Using PET-OMat-S in UPET 0.3.1, we calculate the mean nearest-neighbour distance of TaN (WC type) at several values of the pressure until it reaches 2.225 Å, within 0.001 Å. Calculations are available only at 0, 3, 6, 9 and 12 GPa, so the answer has to be chosen from among these settings.

At 0 GPa, the first run gives a value of 2.238 Å. The result up to now is too high. It is known that pressure usually brings the atoms closer together, so the setting should be changed in that sense, and we therefore try 3 GPa, obtaining 2.231 Å. On a straight line through the last two points, the target lies at about 5.6 GPa. The closest setting we can use is 6 GPa, and there the result is 2.225 Å. With this result inside the tolerance, the search is finished.